## Adjusting biaxial strain in the (0001) plane to reach a target mean nearest-neighbour distance for In2Te3 (R-3m)

The aim here is to find the biaxial strain in the (0001) plane for which In2Te3 (R-3m) has a mean nearest-neighbour distance of 2.9433 Å, to within 0.0020 Å. Calculations were carried out with GPAW at the PBE+D3(BJ) level. Runs are available at -1.2, 0, +1.2 and +2.4 % and at no other settings.

We began at +2.4 %, which yields 2.9689 Å.

The current value is too high. As stretching a crystal usually moves its atoms apart, the appropriate next setting is 0 %, and this yields 2.9420 Å.

As this falls within the tolerance, the search stops, having taken two runs in total.

Exactly 2.9433 Å would be expected near +0.12 %, as estimated by interpolation between the runs.